**A target band gap among crystals that contain antimony**

The search asks which of 9 crystals that contain antimony has a band gap of 0.812 eV, within 0.040 eV. The band gap is calculated with r2SCAN in VASP, one candidate at a time. Structural relaxation was done in a separate, earlier step with PBEsol, and the values here were computed on the resulting structures. The known mean atomic masses of the candidates are given in the table that follows.

| candidate | structure | mean atomic mass (u) |
|---|---|---|
| YPtSb | half-Heusler | 135.25 |
| Na2YBiSb | P4/nmm | 93.13 |
| Al3InSb4 | Pmm2 | 85.35 |
| CrOsSb3As | Pm | 113.74 |
| CaMg2Sb2 | P-3m1 | 66.44 |
| NaLaMg4Sb4 | P2/m | 74.62 |
| Au3SnSb2 | Cmmm | 158.86 |
| Ga12BiSb2As3P6 | P1 | 70.82 |
| Al2Ga2SbAsP2 | C2 | 56.51 |

Since earlier results for crystals that contain antimony show that those with a higher mean atomic mass mostly have a smaller band gap, the mean atomic mass served as a guide in choosing the next candidate.

Calculating CrOsSb3As first yields a band gap of 0.000 eV.

Being below the target, this calls for a lower mean atomic mass. The next candidate is therefore Al2Ga2SbAsP2, whose mean atomic mass of 56.51 u leads to 1.280 eV.

The last two results, joined by a straight line, point to a mean atomic mass of about 77.43 u. Since NaLaMg4Sb4 comes nearest among those left, with 74.62 u, it is calculated next and gives 0.817 eV.

This crystal is the one that was looked for, and the search stopped here.